We look for the biaxial strain in the (0001) plane at which TaSe2 (R-3m) has a density of 8.153 g/cm³, within 0.020 g/cm³. All runs use r2SCAN+D3(BJ) in VASP. At present, runs can be done only at -1.6, -0.8, 0, +0.8 and +1.6 %.

Run 1 at 0 % gives 8.370 g/cm³. The value so far is too high. Since stretching a crystal usually lowers its density, the next run used +1.6 %, which gave 8.160 g/cm³. This is within tolerance of the target, so the search ends.